# Determination of the share of Ge replaced by As that gives GeSn (zinc blende) the required lattice parameter a

Calculations with PET-MAD-S 1.6 in UPET are carried out at several settings of share of Ge replaced by As in order to determine where the lattice parameter a of GeSn (zinc blende) reaches 6.1670 Å, within 0.0020 Å. Runs can be carried out at 0, 6.25, 12.5 and 25 % only.

The first run, at 6.25 %, gives 6.1578 Å. This is too low. Since a single run does not show in which direction to move, a second run is made at 12.5 %, giving 6.1677 Å. The result matches the target within the tolerance, and the workflow stops after two runs. By interpolation between the runs, exactly 6.1670 Å corresponds to a setting of approximately 12.06 %.